Among 15 crystals that contain indium, the aim is a band gap of 5.26 eV (tolerance 0.20 eV). Candidates are calculated one by one using G0W0@PBE in VASP. All structures had been relaxed with LDA prior to these calculations. The following table gives the known mean atomic mass of every candidate.

```
candidate     structure  mean atomic mass (u)
Al2GaInP4            Pm                  45.3
Al3GaIn2N6         P3m1                  38.7
GaIn3N4              Cm                  58.8
In3AsP2            P3m1                  80.2
Al2InP3           I-4m2                  43.6
GaIn2P3              Cm                  65.4
ScAlGa2In2N6         P1                  43.8
AlGa2InS6            R3                  47.4
AlInO3              R3c                  38.0
ScInN2             R-3m                  46.9
ScInN2             P3m1                  46.9
GaIn2P3            Imm2                  65.4
ScAlGaInO6           R3                  35.2
Al2GaInO6            R3                  33.5
Al2GaInN4           I-4                  36.8
```

For crystals that contain indium, a smaller band gap has mostly been found together with a higher mean atomic mass, and the selection relies on this.

The first candidate is GaIn2P3 (Imm2), with a band gap of 1.66 eV. The value is too low. Next comes Al2GaInO6, with a lower mean atomic mass of 33.5 u, giving 5.35 eV. The target is reached by Al2GaInO6 at 5.35 eV, after two runs.